At what strain along [0001] under uniaxial stress does the minimum direct gap of YSc2In2N5 (R3m) reach 2.11 eV, within 0.01 eV? Calculations with r2SCAN in VASP answer this. Each run must use one of the listed settings. These are 0, +0.75, +1.5 and +2.25 %.

The search begins at +0.75 %, with a result of 2.06 eV. That is too low. One run does not show which way to go. So a second run follows at 0 %. It gives 2.11 eV. That is close enough to 2.11 eV. The search stops after two runs.